At which thickness of a film with (101) faces does the work function of W2B (I4/mcm) come to 4.386 eV, within 0.006 eV? Calculations with PBEsol in VASP 6.6.1 answer this. At present, the runs are limited to 3.6, 5.4, 7.2 and 9 Å.

The first run, at 5.4 Å, gives 4.372 eV.

This is too low, and one run does not show which way to go, so a second run follows at 3.6 Å. It gives 4.160 eV.

With the previous step going the wrong way, the search turns to the other side, at 7.2 Å, where the result is 4.388 eV.

That result is close enough to 4.386 eV, and the search stops after three runs.